# Adjusting strain along [0001] under uniaxial stress to reach a given minimum direct gap in Al3GaO6 (R3)

This search finds the strain along [0001] under uniaxial stress for which Al3GaO6 (R3) reaches a minimum direct gap of 7.074 eV, with a tolerance of 0.004 eV. Runs use PBE0@PBE in GPAW 26.7.0. All structures had been relaxed with PBE before these calculations. Permitted settings for the runs are -3, -2, -1 and 0 %. Intermediate values are not available.

Starting at 0 % gives 7.086 eV.

The first run already used a setting at the end of the range, and its value came out too high. That leaves only the settings on one side of it, so the next run uses -1 %. It gives 7.067 eV.

Look at -1 % and 0 %. No other setting lies between them. The target of 7.074 eV falls between their results. But both results miss the tolerance. So the search ends with -1 % as the closest, at 7.067 eV. Drawing a straight line between the two results gives about -0.6 %.